The task was to set the biaxial strain in the (10-10) plane so that ScInO3 (R3c) had a density of 5.67 g/cm³, within 0.01 g/cm³. Calculations with r2SCAN in the unnamed code answered it. The available settings were -1, -0.5, 0, +0.5 and +1 %. No others could be used.

A first run at -1 % came out at 5.70 g/cm³. So far the result was too high. It is known that stretching a crystal usually lowers its density. That pointed to 0 % as the next setting. The run gave 5.64 g/cm³. A linear estimate put the target at about -0.50 %. The next run used -0.5 %, the nearest setting. Result: 5.67 g/cm³. The target was 5.67 g/cm³, and this result fell within the tolerance. The search ended.